At which biaxial strain in the (001) plane does the minimum direct gap of Ba2TiPbO6 (Amm2) reach 1.341 eV, within 0.040 eV? We answer this with r2SCAN calculations in the unnamed code. The accessible settings are restricted to -1.5, 0, +1.5 and +3 %.

The first run, at 0 %, gives 1.607 eV. A second point is needed, as the value is too high and its trend unknown. At +3 %, it is 1.124 eV. A straight line through the last two runs reaches the target at about +1.7 %. The nearest available setting, +1.5 %, gives 1.355 eV. This meets the target of 1.341 eV within tolerance, ending the search after three runs.